## Search over strain along [111] under uniaxial stress for a given uniaxial stress of CaF2 (fluorite)

This part of the data set records a search for the strain along [111] under uniaxial stress that brings the uniaxial stress of CaF2 (fluorite) to 0.43 GPa, to within 0.09 GPa, using calculations with PBEsol in the unnamed plane-wave code. Because runs are possible only at -1, -0.5, +0.5 and +1 %, any setting outside this list lies beyond what the data set can address.

The search begins at -1 %, where the result is -0.90 GPa. The value so far was too low, and since more stretching needs more tensile stress, the search moved to -0.5 %, which gave -0.44 GPa. A straight line through the last two runs reaches the target at about +0.45 %. The nearest available setting is +0.5 %, and the run there gives 0.43 GPa. This meets the target of 0.43 GPa within the tolerance, and the search stopped after three runs in total.